The aim is the biaxial strain in the (001) plane giving Nb3Ag2TeS6 (Amm2) an in-plane stress of -3.274 GPa, within 0.600 GPa, found by r2SCAN calculations in VASP. The computed data cover only the settings -3, -1.5, +1.5 and +3 %.

The search starts at +1.5 %, with 2.693 GPa.
It is known that more stretching needs more tensile stress. As the value obtained so far is too high, -3 % is chosen next and yields -7.016 GPa.
By a straight line through the two latest runs, the target lies at about -1.3 %, so -1.5 % is next, giving -3.261 GPa.
The result matches the target of -3.274 GPa within the tolerance, so the search ends after three runs.